Question: which of 8 crystals of space group Immm reaches a maximum atomic spin moment of 0.9 μB, to within 0.1 μB? Candidates are run one after another with r2SCAN+rVV10 in the unnamed plane-wave code.

From earlier calculations, the candidates have the following values of volume per atom:

| candidate | volume per atom (Å³) |
|---|---|
| Mg2NiO3 | 9.1 |
| Al2InFe3Co6 | 11.8 |
| Ir3WO8 | 10.8 |
| AlIn2Fe3Co6 | 12.4 |
| Fe2CoPt | 12.6 |
| BaSrCu6O8 | 13.8 |
| Sr2FeO3 | 14.8 |
| HfVSn2O8 | 11.6 |

In earlier results for crystals of space group Immm, the ones with a larger volume per atom have mostly had a larger maximum atomic spin moment too. We use this to pick the next candidate. The first candidate is Ir3WO8, with a maximum atomic spin moment of 0.4 μB. The result is below the target, so the next candidate should have a larger volume per atom. HfVSn2O8, with 11.6 Å³, comes out at 0.9 μB. That matches the target of 0.9 μB, so the search ends here.